Band gap among sheets that contain zirconium

Among 11 sheets that contain zirconium, which one has a band gap of 2.154 eV, within 0.090 eV? Calculations with r2SCAN in VASP 6.6.1 check one candidate at a time. Earlier calculations give the mean nearest-neighbour distance of each candidate. The table lists them.

```
candidate,mean nearest-neighbour distance (Å)
ZrHf3S8,2.5422
ZrHfTeSe2S,2.6435
Zr4SeS7,2.5755
Zr2BrN2Cl,2.3724
ZrHf2PbTe4S4,2.6654
Zr2PtSe2S4,2.4791
ZrTiSe2S2,2.5157
ZrO2,2.1155
Zr2TaNbSe4S4,2.5350
ZrHf2SnSe8,2.6819
ZrNCl,2.3435
```

We choose by mean nearest-neighbour distance. For sheets that contain zirconium, a larger mean nearest-neighbour distance has mostly gone with a smaller band gap.

We begin with ZrHf2PbTe4S4 and get 0.000 eV. Below the target. The next candidate, Zr2BrN2Cl, has a smaller mean nearest-neighbour distance of 2.3724 Å. It gives 2.083 eV. So this is the crystal we wanted. It meets 2.154 eV.